# Which of the crystals of space group Cmmm has the wanted formation energy

The task is to find, among 11 crystals of space group Cmmm, a crystal with a formation energy of -1.12 eV/atom, to within 0.07 eV/atom. Each candidate is calculated separately with SevenNet-l3i5 in SevenNet 0.13.0. Below, the candidates are listed with their known mean atomic mass.

```
candidate   mean atomic mass (u)
Ga4TeSeO4                   54.9
NbV2W3                     124.4
ZrTi2C                      49.7
CuSbF4                      43.5
Sc2AlInN4                   36.0
ZrSiSe4                     72.5
BaSr2Ru3O9                  50.7
MgZnBr4                     68.2
TaMo                       138.4
In4As3N                     87.3
MnFe3                       55.6
```

Earlier results for crystals of space group Cmmm show that those with a higher mean atomic mass mostly have a higher formation energy. This guides the choice of the next candidate. For NbV2W3, the first candidate, the calculation gives -0.10 eV/atom. This is too high, so the next candidate has a lower mean atomic mass: ZrSiSe4, with 72.5 u. It gives -0.63 eV/atom. We need a lower value and therefore a lower mean atomic mass. The next candidate, ZrTi2C (49.7 u), yields -0.52 eV/atom. ZrTi2C went the wrong way relative to the target. The mean atomic mass does not tell the whole story, so the search continues. We need a lower value and therefore a lower mean atomic mass. The next candidate, Sc2AlInN4 (36.0 u), yields -1.13 eV/atom. This crystal is the one that was looked for, and the search ends.